This study searches among 8 crystals that contain yttrium for one with a maximum zone-centre phonon frequency without LO shift of 625.4 cm⁻¹, to within 20.0 cm⁻¹, calculating candidates one by one with SCAN in VASP.

Earlier calculations provide the volume per atom for every candidate. These values are collected in the following table.

```
candidate	volume per atom (Å³)
YAlN2 (P4/mmm)	12.051
LuYO3 (P3m1)	13.043
YN (rock salt)	14.624
YRuBi (half-Heusler)	23.985
YScN2 (P4/mmm)	13.128
YPdBi (half-Heusler)	24.621
YAlO3 (P3m1)	12.049
YAlO3 (R32)	11.308
```

Among crystals that contain yttrium, a larger volume per atom has mostly gone together with a lower maximum zone-centre phonon frequency without LO shift in earlier results, and the search uses this as a guide.

1. We begin with LuYO3, for which the calculation gives 522.6 cm⁻¹.
2. Since the last result is too low, YAlO3 (R32) is chosen next for its smaller volume per atom of 11.308 Å³. The calculation gives 721.4 cm⁻¹.
3. A straight line through the last two results puts the target at a volume per atom of about 12.146 Å³. Of the crystals left, YAlN2 comes nearest (12.051 Å³), and it gives 628.4 cm⁻¹.

The result falls within the tolerance, so this crystal is the one sought, found after three runs.